Tuning the volume per atom of ScGaN2 (P-4m2) by strain along [100] under uniaxial stress

At which strain along [100] under uniaxial stress does the volume per atom of ScGaN2 (P-4m2) come to 12.968 Å³, within 0.009 Å³? I settle this with PBEsol calculations in VASP 6.6.1. The set of settings I can compute is fixed to 0, +1.5, +3 and +4.5 %, and no other setting can be checked.

The first run, at 0 %, gives 12.806 Å³.

So far the value is too low. It is known that stretching a crystal usually gives it more volume. I therefore choose +1.5 % as the next setting and obtain 12.878 Å³.

Drawing a straight line through the last two runs puts the target at roughly +3.4 %. I take +3 %, the nearest available, and get 12.940 Å³.

I continue further in the same direction, to +4.5 %. The result is 12.986 Å³.

I stop here with no setting inside the tolerance. The results for the adjacent settings +3 % and +4.5 % lie on either side of 12.968 Å³. Of these, +4.5 % comes closer, at 12.986 Å³. Interpolating linearly between them, I would expect the target at about +3.9 %.

The following table records each of the runs above, in the order in which they were made.

| strain (%) | volume per atom (Å³) |
|---|---|
| 0 | 12.806 |
| 1.5 | 12.878 |
| 3 | 12.940 |
| 4.5 | 12.986 |